## Identification of a crystal with a specified change in volume per atom among lead-doped crystals

Which of 13 lead-doped crystals has a change in volume per atom of 1.625 %, within 0.070 %? Candidates were calculated one at a time using PBE+D3(BJ) in the unnamed code. The table below records the distance to the site's neighbours of each candidate, as obtained in earlier calculations.

| candidate | crystal structure | defect | mean distance to neighbours (Å) |
|---|---|---|---|
| As2Te3 | C2/m | Pb-doped, cell of 30 atoms | 3.11 |
| Ga2In2Se3S | P3m1 | Pb-doped, +1% biaxial strain in the (0001) plane, cell of 32 atoms | 2.84 |
| Ga3InSe3S | P3m1 | Pb-doped, +2% biaxial strain in the (0001) plane, cell of 32 atoms | 2.78 |
| BiSb3Te3S3 | R3m | Pb-doped, cell of 30 atoms | 2.94 |
| GaInS2 | R3m | Pb-doped, cell of 28 atoms | 2.71 |
| Al8Se7S | Cm | Pb-doped, cell of 32 atoms | 2.78 |
| Ga3InS4 | P3m1 | Pb-doped, cell of 32 atoms | 2.69 |
| LiTi3S6 | P-3m1 | Pb-doped, cell of 30 atoms | 2.68 |
| InTe | P6_3/mmc | Pb-doped, cell of 32 atoms | 3.00 |
| Sb2TeSeS | P2/m | Pb-doped, cell of 40 atoms | 3.08 |
| Sb4Te3Se3 | Pm | Pb-doped, cell of 40 atoms | 3.12 |
| Bi3SbTe3Se3 | Cm | Pb-doped, cell of 30 atoms | 3.12 |
| AlBPN | P-6m2 | Pb-doped, cell of 36 atoms | 2.10 |

Among lead-doped crystals, earlier data showed distance to the site's neighbours and change in volume per atom mostly moving in opposite directions: a larger distance to the site's neighbours usually meant a smaller change in volume per atom. Candidates were picked accordingly.

A first calculation for Pb-doped InTe returned 0.635 %.

Since the value fell short of the target, Pb-doped GaInS2 was chosen for its smaller distance to the site's neighbours of 2.71 Å. The result was 1.629 %.

This crystal satisfied the criterion, and the search was closed.